# Dependence of the volume per atom of LaAs (rock salt) on strain along [110] under uniaxial stress

At which strain along [110] under uniaxial stress does the volume per atom of LaAs (rock salt) equal 30.12 Å³, within 0.01 Å³? The question is answered by optB88-vdW calculations in CP2K. Results may be obtained at 0, +0.5, +1 and +1.5 %, but not at intermediate or other settings.

At 0 %, the first run yields 29.93 Å³.

At this stage the result was too low. It is known that stretching a crystal usually gives it more volume. Accordingly, the search moved to +1 %, where the calculated value was 30.06 Å³.

The straight line through the two most recent points crosses the target at about +1.46 %. A run at +1.5 %, the nearest available setting, gives 30.13 Å³.

This satisfies the tolerance. In total the search comprised three runs.